## Determination of the biaxial strain in the (001) plane at which BaSrZr2O6 (P4/mmm) attains a specified band gap

Which biaxial strain in the (001) plane gives BaSrZr2O6 (P4/mmm) a band gap of 2.81 eV, to a tolerance of 0.01 eV? Runs with LDA in SIESTA settle the question. The crystal structures had previously been relaxed with r2SCAN. Only the settings 0, +1.2, +2.4 and +3.6 % may be used for the runs.

The initial run is made at 0 % and gives 3.07 eV.

At the extreme setting used first, the value was too high. This leaves only the settings on one side to be tried. The run at +2.4 % gives 2.89 eV.

From the last two runs, a linear estimate puts the target at about +3.5 %. At +3.6 %, the nearest setting to this, the result is 2.81 eV.

The result meets the target within the tolerance, and the search stops here, after three runs.